For Mn2Co4GeSb (R-3m), we search for the biaxial strain in the (0001) plane at which the maximum atomic spin moment equals 3.07 μB within 0.01 μB. All runs use PBEsol in FLEUR. All structures were relaxed with LDA before these calculations. The set of possible settings consists of -3, -2, -1 and 0 % and nothing in between.

We start at −2 % and obtain 3.02 μB. That is too low, and one run does not show which way to go, so we try −3 %. It gives 2.96 μB. Through the last two results, a straight line hits the target near −1.2 %. At −1 %, the nearest setting we can use, we get 3.07 μB. The result meets the target 3.07 μB within the tolerance, and we stop here after three runs.